Among 13 films that contain sulfur, a crystal with an ionisation energy of 4.695 eV, within 0.050 eV, is sought. Calculations with PBEsol in VASP 6.6.1 are carried out for one candidate after another.

Earlier calculations provide the mean nearest-neighbour distance of every candidate. The values are shown below.

```
candidate          crystal structure                     film  mean nearest-neighbour distance (Å)
Zn2TeS(11-20)                    R3m                    4.0 Å                                 2.33
ZnGaPS(11-20)                    R3m                    3.8 Å                                 2.26
CdZnS2(11-20)                   P3m1                    5.9 Å                                 2.32
Ge2TeS(11-20)                    R3m                    4.0 Å                                 2.52
ZnCd3Se2S2(11-20)                R3m                    8.2 Å                                 2.45
SnS(110)                   rock salt                   12.2 Å                                 2.65
Ge4SnTe4S(11-20)                 R3m                    8.4 Å                                 2.69
GeS(11-20)                       R3m                    5.6 Å                                 2.34
RuS2(110)                       Pa-3                    3.9 Å                                 2.17
Na3PS4(001)                    I-43m                    6.9 Å                                 2.33
Cd5Te2S3(110)                      –  10 Å, Te at the surface                                 2.54
Zn3SeS2(11-20)                  P3m1                    5.8 Å                                 2.29
KCSN(010)                       Pbcm                   13.1 Å                                 1.71
```

The choice was guided by earlier results for films that contain sulfur, in which the ionisation energy is mostly lower where the mean nearest-neighbour distance is larger.

The first candidate is RuS2(110), and its ionisation energy comes out as 4.849 eV. The last value lies above the target. Moving to a larger mean nearest-neighbour distance, Zn3SeS2(11-20) (2.29 Å) is calculated, and 5.874 eV is obtained. Against expectation, Zn3SeS2(11-20) gives a value further from the target. The mean nearest-neighbour distance thus does not account for everything, and further candidates are calculated. A crystal with a larger mean nearest-neighbour distance is required, as the last value is too high. Ge4SnTe4S(11-20), whose mean nearest-neighbour distance is 2.69 Å, yields 4.699 eV. The target 4.695 eV is thereby met, so this crystal was taken as the one looked for.